A screen of crystals of space group P4/mmm by net spin moment per atom

Calculations with PBE, run in the unnamed code, are made one candidate at a time to find which of 11 crystals of space group P4/mmm reaches a net spin moment per atom of 1.796 μB, within 0.070 μB.

The density of states near the Fermi level of each candidate is known from earlier calculations and is listed below.

| candidate | DOS within 0.2 eV of the Fermi level (states/eV per atom) |
|---|---|
| Ba2MoGeO6 | 0.24 |
| TiRuPb2O6 | 0.36 |
| Sr2RuSnO6 | 0.30 |
| K2IrMoO6 | 0.40 |
| MnFe3 | 0.98 |
| FePd | 0.69 |
| Ba2TaRuO6 | 0.29 |
| Fe7NiN2 | 0.92 |
| LaYFe2O6 | 0.50 |
| Nb2MnFe | 0.79 |
| Al2CoRh | 0.33 |

The choice here is guided by earlier results for crystals of space group P4/mmm: a higher density of states near the Fermi level mostly comes with a larger net spin moment per atom.

1. The first candidate is Al2CoRh, and its net spin moment per atom comes out as 0.062 μB.
2. The value falls short of the target, so the next choice is Fe7NiN2, whose density of states near the Fermi level is higher at 0.92 states/eV per atom. Its result is 1.787 μB.

This crystal meets the target within the tolerance, which ends the search after two runs.